Target maximum gap near the Fermi level: a search across point defects in crystals that contain tin

To find which of 11 point defects in crystals that contain tin has a maximum gap near the Fermi level of 1.60 eV within 0.10 eV, I calculated the candidates one by one with PBEsol in VASP. The table below gives the distance to the site's neighbours of every candidate, taken from earlier calculations.

\begin{tabular}{lrrr}
\hline
candidate & crystal structure & defect & mean distance to neighbours (Å) \\
\hline
TiPtSn & half-Heusler & Sc-doped, cell of 24 atoms & 2.73 \\
Si4Sn & C2/m & Sb-doped, cell of 30 atoms & 2.61 \\
SnSiO4 & C222\_1 & N-doped, cell of 24 atoms & 1.76 \\
Si2Ge3SnN8 & R3m & Sb-doped, cell of 28 atoms & 2.11 \\
TiSnO4 & F-43m & Ga-doped, cell of 24 atoms & 1.80 \\
Mg2SiSnN4 & C2 & Ge-doped, cell of 32 atoms & 1.87 \\
GeSnO4 & Pmn2\_1 & Si-doped, cell of 24 atoms & 1.83 \\
CdCu2SnS4 & I-42m & 25\% Mg & 2.45 \\
Hf2SiSnO8 & I-4m2 & Sb-doped, cell of 48 atoms & 1.95 \\
Si5Sn & Imm2 & Sb-doped, cell of 30 atoms & 2.61 \\
Sr2ZrSnO6 & I4/m & 16.7\% N & 2.10 \\
\hline
\end{tabular}

Among point defects in crystals that contain tin, a larger distance to the site's neighbours has mostly gone with a smaller maximum gap near the Fermi level in earlier results, and I chose candidates accordingly.

For the first candidate, Si-doped GeSnO4, the calculation gives 1.35 eV.

The value is below the target. Moving to a smaller distance to the site's neighbours, I calculated N-doped SnSiO4, whose distance to the site's neighbours is 1.76 Å, and found 1.64 eV.

This crystal is therefore the one I was looking for.